Calculations with PBEsol in VASP 6.6.1 are used to find the biaxial strain in the (0001) plane at which Al5GaN6 (P31m) has a mean nearest-neighbour distance of 1.905 Å, within 0.001 Å. Runs are possible only at the following settings: -0.8, 0, +0.8 and +1.6 %.

The first run, at +1.6 %, gives 1.911 Å.

Because stretching a crystal usually moves its atoms apart, and the value so far is too high, the search was moved to 0 %. A value of 1.895 Å was found.

The last two runs, joined by a straight line, point to about +1.00 %. The nearest setting that can be used is +0.8 %, where 1.905 Å is found.

This lies within the tolerance of the target, and the search is stopped here.